# A screen of crystals of two elements by mean nearest-neighbour distance

The question here is which of 8 crystals of two elements reaches a mean nearest-neighbour distance of 3.05 Å, give or take 0.03 Å. We calculated the mean nearest-neighbour distance one candidate at a time, using PBE in VASP. For every candidate the mean atomic mass is already known, and we list it here.

| candidate | structure | mean atomic mass (u) |
|---|---|---|
| AsF3 | Fm-3m | 33 |
| HfPb | CsCl type | 193 |
| Mg2Zn | C2/c | 38 |
| AlCu | P3m1 | 45 |
| Ni5Au2 | C2/m | 98 |
| YAg3 | Fm-3m | 103 |
| BeS | rock salt | 21 |
| RbCl | rock salt | 60 |

To pick candidates, we used a trend from earlier results for crystals of two elements. There, a higher mean atomic mass mostly comes with a larger mean nearest-neighbour distance.

First we calculated BeS: 2.31 Å.

The value is below the target, so we picked Ni5Au2, which has a higher mean atomic mass (98 u). Its result is 2.59 Å.

Since this is too low, the next candidate should have a higher mean atomic mass. We chose HfPb (193 u) and got 3.13 Å.

The value is above the target, so we picked YAg3, which has a lower mean atomic mass (103 u). Its result is 3.00 Å.

We made four runs in total and did not find the crystal we were after. From what we have seen so far, and following the rule that guided the search, its mean atomic mass should be somewhere between 103 u and 193 u. Unfortunately, no candidate we have not tried yet lies between those two values. The best we managed was 3.00 Å, for YAg3.